We seek the strain along [100] under uniaxial stress for which the calculated band gap of BaAgSeF (P4/nmm) equals 1.301 eV within 0.004 eV. All runs use PBEsol in SIESTA. For this question, the available settings are 0, +1, +2 and +3 % only.

A first calculation at +1 % gives 1.359 eV. The result exceeds the target, but from one run alone the direction of change is unknown. A second run at 0 % gives 1.387 eV. From a linear estimate based on the last two runs, the target should be reached at roughly +3.1 %. The nearest available setting is +3 %, so the next run is made there. It gives 1.299 eV. This is within the tolerance, so the search ends.